At what biaxial strain in the (001) plane is the mean nearest-neighbour distance of Sr2TiRuO6 (P4/mmm) equal to 2.095 Å, within 0.001 Å? We answer with PET-OMAD-S runs in UPET 0.3.1. Only the settings -0.75, 0, +0.75 and +1.5 % can be used for runs.

We begin at 0 % and obtain 2.092 Å. Because stretching a crystal usually moves its atoms apart, a result that is too low calls for +0.75 % next. It gives 2.095 Å. This matches 2.095 Å within the tolerance, which ends the search.